# Transverse speed of sound of crystals of two elements and selection of a candidate

The aim is to identify which of 11 crystals of two elements has a transverse speed of sound of 3.300 km/s, within 0.070 km/s. The transverse speed of sound is calculated for one candidate at a time with PBEsol in VASP 6.6.1. Earlier calculations provide the mean nearest-neighbour distance for every candidate, as shown below.

```
candidate	mean nearest-neighbour distance (Å)
VMo (CsCl type)	2.631
Si7C (I-42m)	2.090
Ag3Pt (Pmmm)	2.802
CoSn (CsCl type)	2.689
AlAg (R-3m)	2.769
PtSn (NiAs type)	2.731
La2O3 (R-3)	2.369
Mg2Ge (P4/nmm)	2.705
GaAs (zinc blende)	2.451
LaPd (Cmcm)	3.004
NiSi (P4/mmm)	2.452
```

Among crystals of two elements, a larger mean nearest-neighbour distance has mostly been found together with a lower transverse speed of sound in earlier results, and the search is guided accordingly.

1. NiSi was calculated first and yielded 2.018 km/s.
2. Being below the target, the result points to a smaller mean nearest-neighbour distance. For Si7C (mean nearest-neighbour distance 2.090 Å), the calculation gave 5.414 km/s.
3. Joining the last two results by a straight line, the target corresponds to a mean nearest-neighbour distance of approximately 2.315 Å. The calculation for La2O3, the nearest remaining candidate at 2.369 Å, gave 2.796 km/s.

The range from 2.090 Å to 2.369 Å is indicated for the mean nearest-neighbour distance of the wanted crystal by the results so far and by the rule used to guide the search. No untried candidate is found in that range, so the search is closed without a result. The closest value obtained was that of La2O3, 2.796 km/s.